Out of 17 crystals that contain tungsten, we want the one with a density of states near the Fermi level of 0.641 states/eV per atom, within 0.020 states/eV per atom. Calculations use PBE in ABINIT and treat one candidate at a time.

The mean nearest-neighbour distance of every candidate is already known from previous calculations. The values are collected here:

| candidate | mean nearest-neighbour distance (Å) |
|---|---|
| HfAlWC (R3m) | 2.33 |
| TiW4 (I4/m) | 2.74 |
| NbW (CsCl type) | 2.81 |
| WMo (Cmmm) | 2.74 |
| TaPtIrW (Pmm2) | 2.77 |
| WMo (R-3m) | 2.73 |
| TaW2N3 (P-6m2) | 2.21 |
| WC (zinc blende) | 2.04 |
| NbWSi4 (P4/mmm) | 2.65 |
| TaW3N4 (P-3m1) | 2.18 |
| WSi (WC type) | 2.53 |
| CuW (P4/nmm) | 2.60 |
| WMoSi4 (P4/mmm) | 2.61 |
| Ta2W3N5 (P-6m2) | 2.20 |
| WMo2C3 (P-6m2) | 2.20 |
| ReW (Cmmm) | 2.72 |
| WMo (CsCl type) | 2.75 |

Among crystals that contain tungsten, a larger mean nearest-neighbour distance has so far mostly gone with a higher density of states near the Fermi level. This guides the choice of the next candidate.

We start with TaW2N3 and obtain 0.432 states/eV per atom. The result is below target, so WSi, with a larger mean nearest-neighbour distance of 2.53 Å, is next. It gives 0.324 states/eV per atom. The value for WSi departs from the target, contrary to the guide. The mean nearest-neighbour distance is evidently not the only thing that matters, so we keep searching. As the value falls short of the target, the next candidate is chosen with a larger mean nearest-neighbour distance. This is NbW (2.81 Å), which yields 0.627 states/eV per atom. So this is the crystal we were looking for.